The aim of this series of runs is to find the biaxial strain in the (001) plane at which the density of CoWP (Pnma) reaches 12.123 g/cm³, within 0.040 g/cm³. Each run is a PET-OMat-S calculation in UPET 0.3.1. Because runs are possible only at -2.4, -1.2, 0, +1.2 and +2.4 %, any setting outside this list lies beyond what the data set can address.

Starting at 0 %, the value obtained is 12.391 g/cm³. The value so far was too high, and since stretching a crystal usually lowers its density, the search moved to +2.4 %, which gave 12.016 g/cm³. A straight line through the last two runs reaches the target at about +1.7 %. The nearest available setting is +1.2 %, and the run there gives 12.204 g/cm³. No available setting gives a result within the tolerance of the target. The two neighbouring settings +1.2 % and +2.4 % bracket 12.123 g/cm³, and the closer of them, +1.2 %, gives 12.204 g/cm³. A straight line between their results would reach the target at about +1.7 %.